### A search for a set elastic constant C11 across crystals that contain potassium

We search 12 crystals that contain potassium for an elastic constant C11 of 76.13 GPa within 10.00 GPa, running r2SCAN in the unnamed code on one candidate after another.

Earlier calculations give the formation energy of each candidate, as listed below.

```json
[
  {"candidate": "K2ZnCdP2", "structure": "P-6m2", "formation energy (eV/atom)": -0.4990},
  {"candidate": "K2InAgCl6", "structure": "Fm-3m", "formation energy (eV/atom)": -1.5956},
  {"candidate": "K4CdAs2", "structure": "R-3m", "formation energy (eV/atom)": -0.5546},
  {"candidate": "K2TaVO6", "structure": "Fm-3m", "formation energy (eV/atom)": -2.6094},
  {"candidate": "RbKSn2O3", "structure": "R-3m", "formation energy (eV/atom)": -1.5774},
  {"candidate": "KBiO2", "structure": "R-3m", "formation energy (eV/atom)": -1.3672},
  {"candidate": "KNa2AgO2", "structure": "I4mm", "formation energy (eV/atom)": -1.1052},
  {"candidate": "KNa2CuO2", "structure": "I4mm", "formation energy (eV/atom)": -1.2326},
  {"candidate": "KMgBi", "structure": "P4/nmm", "formation energy (eV/atom)": -0.6256},
  {"candidate": "K2TaSbO6", "structure": "Fm-3m", "formation energy (eV/atom)": -2.3427},
  {"candidate": "KLaHf2O6", "structure": "Fm-3m", "formation energy (eV/atom)": -3.4498},
  {"candidate": "K4BrCl3", "structure": "R-3m", "formation energy (eV/atom)": -2.1952}
]
```

Earlier results show a trend within crystals that contain potassium. A higher formation energy mostly comes with a lower elastic constant C11, which points to the next candidate.

Starting with KBiO2, we obtain 150.00 GPa. The result exceeds the target. We move to a higher formation energy and take KNa2AgO2 (−1.1052 eV/atom), which yields 73.95 GPa. The target of 76.13 GPa is met by KNa2AgO2 at 73.95 GPa. The search takes two runs.